There are 14 crystals that contain copper to choose from. We want one with a maximum zone-centre phonon frequency without LO shift of 307.1 cm⁻¹, give or take 20.0 cm⁻¹. Each candidate is calculated in turn with SevenNet-l3i5 in SevenNet 0.13.0.

For each candidate, the mean nearest-neighbour distance comes from earlier calculations. They are listed here.

| candidate | mean nearest-neighbour distance (Å) |
|---|---|
| ZnCuSn2O6 (R3) | 2.06 |
| CuPdPtSn (F-43m) | 2.75 |
| CuBiCl4 (Cmmm) | 2.60 |
| Ba2CuTe3 (P-6) | 2.80 |
| BaSrCuO3 (Imm2) | 2.18 |
| ScIn2Cu3O6 (C2/m) | 1.93 |
| NiCuSn2 (Pmma) | 2.56 |
| Cu2BrN (P-4m2) | 2.10 |
| LiAl2Cu2 (P4/nmm) | 2.50 |
| Cu3Pt (Cu3Au type) | 2.63 |
| Ni3CuAg2Sn2 (Pmm2) | 2.65 |
| CuAg2Mo2 (I4mm) | 2.69 |
| Cu6AuSn (P4/mmm) | 2.69 |
| CaCuSnO4 (I4mm) | 2.06 |

Among crystals that contain copper, a larger mean nearest-neighbour distance mostly goes with a lower maximum zone-centre phonon frequency without LO shift, according to earlier results. The search uses this to pick the next candidate.

1. The first candidate is Cu2BrN. Its maximum zone-centre phonon frequency without LO shift comes out at 526.3 cm⁻¹.
2. The result is above the target. We turn to a crystal with a larger mean nearest-neighbour distance: LiAl2Cu2, at 2.50 Å. Its result is 367.1 cm⁻¹.
3. A linear estimate puts the ideal mean nearest-neighbour distance at about 2.65 Å. Among those left, Ni3CuAg2Sn2 is nearest with 2.65 Å. It gives 216.3 cm⁻¹.
4. Fitting a straight line to the last two results gives a mean nearest-neighbour distance of about 2.56 Å. So NiCuSn2 is next, at 2.56 Å. Its result is 265.5 cm⁻¹.

The search ends here without a match. Going by the results so far and the rule behind the search, the wanted crystal should have a mean nearest-neighbour distance between 2.50 Å and 2.56 Å. None of the untried candidates falls in that range. The closest result came from NiCuSn2, at 265.5 cm⁻¹.